# A crystal with a set minimum direct gap among crystals of space group P-3m1

Looking among 14 crystals of space group P-3m1 for a minimum direct gap of 0.564 eV within 0.100 eV. Minimum direct gap is calculated for one candidate at a time, with r2SCAN in the unnamed plane-wave code. From earlier calculations, the candidates have the following volumes per atom.

| candidate | volume per atom (Å³) |
|---|---|
| La2Al3BiO9 | 10.8 |
| La2ScAl3O9 | 10.4 |
| La2LuAl3O9 | 10.5 |
| ScGa2InO6 | 11.2 |
| Lu2Ge2O5 | 14.4 |
| ScGaCu2O4 | 11.8 |
| ScAlCu2O4 | 11.3 |
| Sr3MgNb2O9 | 12.8 |
| AlInCu2O4 | 11.8 |
| Y2CN2O2 | 13.9 |
| AlGa2InO6 | 10.6 |
| V2In4O7 | 17.4 |
| Ag3Br2Cl | 23.2 |
| ScInCu2O4 | 13.2 |

In earlier results for crystals of space group P-3m1, the minimum direct gap is mostly smaller when the volume per atom is larger. This is used to pick candidates.

Start with Lu2Ge2O5. Its minimum direct gap is 1.101 eV. This is too high, so a crystal with a larger volume per atom is taken next: V2In4O7, whose volume per atom is 17.4 Å³. It gives 0.591 eV. It is within tolerance, so this is the crystal sought.